Using PBEsol in GPAW, we calculate the transverse strain of Si3SnC4 (P-43m) at several values of the strain along [111] under uniaxial stress until it reaches 0.135 %, within 0.010 %. Here the available settings are -1, -0.5, +0.5 and +1 %, and results exist for no others.

At -0.5 %, the first run gives a value of 0.069 %. The result up to now is too low. It is known that a crystal that is stretched in one direction usually shrinks across it, so the setting should be changed in that sense, and we therefore try -1 %, obtaining 0.141 %. Since this lies within the tolerance of the target value, we stop here, having made two runs in total. By interpolation between the runs, the exact target of 0.135 % corresponds to about -0.958 %.